We looked for the strain along [100] under uniaxial stress that brings the mean nearest-neighbour distance of TaNb3W4Mo4 (Cm) to 2.6891 Å, with a tolerance of 0.0030 Å, using SevenNet-0 in SevenNet. Only the settings -3, -1.5, 0, +1.5 and +3 % were possible for the runs.

At 0 %, the result is 2.7074 Å. This is too high, and one run cannot tell us which way to go, so we tried -1.5 % next. It gives 2.7215 Å. Drawing a straight line through the last two results puts the target near +1.9 %, so we ran the closest available setting, +1.5 %, and got 2.6901 Å. That lies within the tolerance of the target, so no more runs are needed.